The task is to find which of 13 crystals that contain tungsten has a formation energy of -0.26 eV/atom, to within 0.04 eV/atom. The formation energy is calculated for one candidate at a time with PET-OMat-S in UPET. For each candidate, the volume per atom from previous calculations is tabulated below.

| candidate | volume per atom (Å³) |
|---|---|
| WGeC2 (P3m1) | 12.789 |
| TaW4Si7Ge3 (Cm) | 14.377 |
| AlW (WC type) | 15.683 |
| ZnNiW6 (Pm-3) | 15.323 |
| TiW2CN2 (P-6m2) | 10.260 |
| Ti3WSi8 (Amm2) | 14.312 |
| NbWCN (I-4m2) | 10.786 |
| TaWN2 (Imm2) | 10.682 |
| CoPtW2 (Pmm2) | 14.486 |
| TiWTe8 (P422) | 29.080 |
| WMoB (P3m1) | 12.988 |
| TaWC2 (R-3m) | 10.846 |
| W5MoN6 (P-6m2) | 10.335 |

Past results for crystals that contain tungsten suggest that a larger volume per atom mostly means a higher formation energy, and this is used to guide the search.

The first calculation, for AlW, yields 0.01 eV/atom. Since the value is too high, the search moves to a smaller volume per atom and takes WGeC2 (12.789 Å³), which yields 0.61 eV/atom. WGeC2 went the wrong way, against the expected trend. Evidently the volume per atom does not decide the matter alone. Being too high, this points towards a smaller volume per atom. The candidate TiW2CN2, with a volume per atom of 10.260 Å³, gives -0.81 eV/atom. From the last two results, a linear estimate puts the target at a volume per atom of roughly 11.240 Å³. Among those left, TaWC2 is nearest with 10.846 Å³. It yielded -0.19 eV/atom. Being too high, this points towards a smaller volume per atom. The candidate W5MoN6, with a volume per atom of 10.335 Å³, gives -0.25 eV/atom. This crystal meets the requirement, and no further candidates need checking.